Target: a mean nearest-neighbour distance of 1.746 Å for V2O5 (I4/mmm), with a tolerance of 0.003 Å. We vary the pressure and calculate each case with PBE in SIESTA. Any run has to use one of 0, 4, 8, 12 and 16 GPa. Settings in between are not available.

The first run, at 8 GPa, gives 1.758 Å.
So far the result is too high. The physics helps here: pressure usually brings the atoms closer together. Following that, we run 12 GPa and obtain 1.746 Å.
12 GPa gives 1.746 Å, which is within range of 1.746 Å. We are done after two runs.